To determine which of 12 crystals that contain magnesium has a mean nearest-neighbour distance of 2.6961 Å (tolerance 0.0400 Å), successive PET-OMat-S calculations were performed in UPET 0.3.1, one candidate at a time.

The candidates and their known mean atomic masses are listed in the table below.

```
candidate,mean atomic mass (u)
MgZn4SeS4 (R3m),49.3
Li5MgP (P4/mmm),12.9
MgCd3Cu2O6 (P31m),48.7
MgGeN2 (Pna2_1),31.2
MgCdSe2 (Pmn2_1),73.7
LiMg4B3N6 (Im-3m),15.8
Ba3Mg2Hf3Bi10 (Amm2),171.4
MgAuSb (half-Heusler),114.3
Mg2Cd2Te3Se (C2),91.9
MgHg2 (I4/mmm),141.8
MgSiP2 (P3m1),28.6
Mg4TiSiO8 (F-43m),21.5
```

For crystals that contain magnesium, previous calculations indicate that those with a higher mean atomic mass mostly also have a larger mean nearest-neighbour distance, and the next candidate was chosen on this basis.

1. The initial candidate was MgZn4SeS4, whose mean nearest-neighbour distance came out at 2.3816 Å.
2. With the result below the target, the search moved to Mg2Cd2Te3Se, whose mean atomic mass is higher at 91.9 u, and obtained 2.7159 Å.

This crystal thus satisfies the target of 2.6961 Å and concludes the search.